# Finding the share of Se replaced by Te that gives CdSe (zinc blende) a chosen density

What share of Se replaced by Te brings the density of CdSe (zinc blende) to 5.560 g/cm³? We accept anything within 0.008 g/cm³ and find it with PET-MAD-S 1.6 calculations in UPET 0.3.1. Keep in mind that runs are possible only at 0, 25, 50, 75 and 100 %, and at no other setting.

We begin at 0 %, which gives 5.508 g/cm³. Starting at the edge of the available settings gave a value below what we want. Nothing lies past that edge, so the search can only continue inward, with 50 %. That run gives 5.595 g/cm³. If we draw a straight line through the last two points, it hits the target near 30 %. So we run at 25 %, the closest available setting, and get 5.556 g/cm³. This is close enough to 5.560 g/cm³, and we can stop after three runs.